The task is to find which of 9 crystals of three elements has a volume per atom of 13.19 Å³, within 0.60 Å³. For this, the volume per atom of one candidate after another is calculated with MACE-MPA-0+D3(BJ), using MACE 0.3.16. The following table lists the mean atomic mass of each candidate, which is already known.

| candidate | structure | mean atomic mass (u) |
|---|---|---|
| Ca3SiO | Imma | 33 |
| NaCrF4 | Cmmm | 25 |
| In8Se5S3 | P3m1 | 88 |
| Ga8As5P3 | P2 | 64 |
| K3Na2Cl5 | Immm | 34 |
| TaNbO5 | C2/m | 51 |
| MgCd3Se4 | Amm2 | 85 |
| LaScO3 | I4/mcm | 46 |
| LiAuI4 | P2_1/c | 119 |

From earlier results it is known that, for crystals of three elements, the volume per atom is mostly larger when the mean atomic mass is higher. This rule, which is limited to crystals of three elements, is followed here.

The search is started with Ca3SiO. Its volume per atom comes out as 20.74 Å³. The value is too high. The next candidate is therefore NaCrF4, whose mean atomic mass of 25 u is lower, and 13.26 Å³ is found for it. Since the result is close enough to the target, 13.19 Å³, this crystal is taken as the answer.